Which pressure gives LaGa2Ni (Cmmm) a lattice parameter a of 4.199 Å within 0.007 Å? Runs with PET-OMAD-S in UPET 0.3.1 answer this. Calculations can be run at 0, 3, 6, 9 and 12 GPa and at no other settings.

The first run, at 0 GPa, gives 4.240 Å.
It is known that pressure usually shortens the lattice parameters. With the value too high, this favours 3 GPa, which gives 4.195 Å.
That matches 4.199 Å within tolerance, and the search stops here, after two runs.